### Finding the biaxial strain in the (001) plane at which Li2S (antifluorite) reaches a target density

The task is to find the biaxial strain in the (001) plane at which Li2S (antifluorite) has a density of 1.62 g/cm³, to within 0.01 g/cm³. Calculations with MS2, performed in GPAW, provide the answer. Calculations can be carried out only at the following settings: -2, -1, 0, +1 and +2 %.

The first run, at +1 %, gives 1.65 g/cm³. It is known that stretching a crystal usually lowers its density. With the present value too high, the search therefore continues with +2 %, and the result is 1.62 g/cm³. At +2 % the value of 1.62 g/cm³ is close enough to the target, and the search is complete.